This memo sets out a search among 9 crystals of space group Amm2 for a formation energy of -2.340 eV/atom within 0.090 eV/atom, calculating one candidate at a time with SevenNet-0 in SevenNet.

The mean nearest-neighbour distance of each candidate is known from earlier calculations and is listed below.

```
candidate      mean nearest-neighbour distance (Å)
TiZnBi2O6                                     1.94
MgZn3Se2S2                                    2.42
LaTaPb2O6                                     2.09
Cu5AuSn2                                      2.68
BaTiO3                                        2.07
NbS2F                                         2.18
Fe5Co2NiPd2                                   2.45
Nb4Cr4CN3                                     2.05
ZnSnPb6Te5Se3                                 3.05
```

For crystals of space group Amm2, previous results indicate that the formation energy is mostly higher where the mean nearest-neighbour distance is larger. The choice of the next candidate follows this trend.

The first calculation, for BaTiO3, yields -3.140 eV/atom. The value falls short of the target. We therefore moved to MgZn3Se2S2, whose mean nearest-neighbour distance is larger at 2.42 Å, and obtained -0.891 eV/atom. The last two results, joined by a straight line, point to a mean nearest-neighbour distance of about 2.19 Å. NbS2F, with 2.18 Å, is the closest remaining candidate and gives -1.311 eV/atom. Since the value is too high, the search moves to a smaller mean nearest-neighbour distance and takes LaTaPb2O6 (2.09 Å), which yields -2.304 eV/atom. The result lies within tolerance of the target of -2.340 eV/atom, so the search closes with this crystal.